Strain along [110] under uniaxial stress needed for a given density in GaPb2SbO6 (P4/mmm)

Goal: find the strain along [110] under uniaxial stress at which the density of GaPb2SbO6 (P4/mmm) reaches 9.217 g/cm³, within 0.007 g/cm³. Calculations with PBEsol in Quantum ESPRESSO 7.5. The available settings are 0, +0.75, +1.5 and +2.25 %, and no others can be run.

The starting run, at +1.5 %, yields 9.237 g/cm³. As stretching a crystal usually lowers its density, a value that is too high calls for a step toward +2.25 %. That run gives 9.204 g/cm³. +1.5 % and +2.25 % are adjacent settings whose results enclose 9.217 g/cm³. Neither is within tolerance, so the search stops without a match. +2.25 % is nearer, at 9.204 g/cm³. By linear interpolation the target would be reached at about +1.95 %.